Here I looked for the biaxial strain in the (110) plane that gives CaF2 (fluorite) an energy of the first bright exciton of 8.335 eV, allowing a deviation of 0.020 eV. All runs used HSE06+BSE in VASP. Before these calculations, the structures were relaxed with HSE06, which is a different method from the one used for the values here. One thing to be aware of is that the setting cannot be varied freely. Runs are possible at -3, -1.5, 0, +1.5 and +3 % and at no other values.

Starting at 0 %, the value is 8.271 eV.

The value is too low, but a single run cannot show which way the setting should change. A second run at -1.5 % gives 8.334 eV.

That is within the tolerance, so the search stops here.